A search of crystals that contain copper for a given maximum zone-centre phonon frequency without LO shift

Problem: find one of 11 crystals that contain copper with a maximum zone-centre phonon frequency without LO shift of 293.1 cm⁻¹, allowing 10.0 cm⁻¹. Calculations use PBE in CP2K 2026.2, one candidate at a time.

From earlier calculations, the candidates have the following volume per atom:

| candidate | structure | volume per atom (Å³) |
|---|---|---|
| BaCaCu2Se4 | P4/mmm | 26.16 |
| Ca2CuBiO4 | P4/mmm | 15.04 |
| CuInS2 | P-4m2 | 21.99 |
| Ti2AlCuO6 | R3 | 10.07 |
| AlCuTe2 | I-42d | 28.55 |
| NiCuSn2 | P-6m2 | 18.80 |
| CrCu2SnS4 | I-42m | 20.98 |
| LaCu2Si2 | I4/mmm | 17.43 |
| GaCuSi | half-Heusler | 16.42 |
| CaCu2PbSe4 | P4/mmm | 24.32 |
| ZnCuO2 | P4/mmm | 9.96 |

For crystals that contain copper, earlier results indicate that the maximum zone-centre phonon frequency without LO shift is mostly lower where the volume per atom is larger. The choice of candidates follows this trend. Start with CrCu2SnS4. The result is 359.9 cm⁻¹. The result exceeds the target. We therefore choose CuInS2, whose volume per atom is larger (21.99 Å³), and obtain 288.7 cm⁻¹. The search therefore ends with this crystal.